The question is which of 12 crystals of three elements has a basal-plane lattice thermal conductivity at 300 K of 19 W/(m K), within 2 W/(m K). The basal-plane lattice thermal conductivity at 300 K is calculated for one candidate at a time with PBEsol in the unnamed code. Earlier calculations provide the transverse speed of sound for all candidates, listed here.

| candidate | structure | transverse speed of sound (km/s) |
|---|---|---|
| CdPbP2 | I-42d | 2.05 |
| In7As6P | R3m | 2.22 |
| In7Sb6As | R3m | 1.92 |
| Cd5Se4S | R3m | 1.69 |
| Al6As5P | P3m1 | 3.34 |
| Al7Sb6As | R3m | 2.67 |
| Ga2In5As7 | R3m | 2.28 |
| Ge5SnN8 | R-3m | 4.74 |
| Ga7Sb6As | R3m | 2.39 |
| Al4GaN5 | I-4 | 5.48 |
| AlGa4Sb5 | R3m | 2.41 |
| AgGaS2 | I-42d | 2.14 |

For crystals of three elements, earlier results suggest that a higher transverse speed of sound mostly goes with a higher basal-plane lattice thermal conductivity at 300 K, and the choice of candidates follows this.

AlGa4Sb5 is calculated first and gives 28 W/(m K).

Above target. The next choice is CdPbP2, with a lower transverse speed of sound of 2.05 km/s, giving 15 W/(m K).

A straight line through the last two results puts the target at a transverse speed of sound of about 2.16 km/s. Of those left, AgGaS2 comes nearest (2.14 km/s). It gives 2 W/(m K).

Against the tendency, AgGaS2 moved the value away from the target. Transverse speed of sound is clearly not all that counts. I continue. Since the value is too low, a higher transverse speed of sound is needed. Ga7Sb6As has 2.39 km/s and gives 19 W/(m K).

So this is the crystal that fits the target of 19 W/(m K). The search ends after four runs.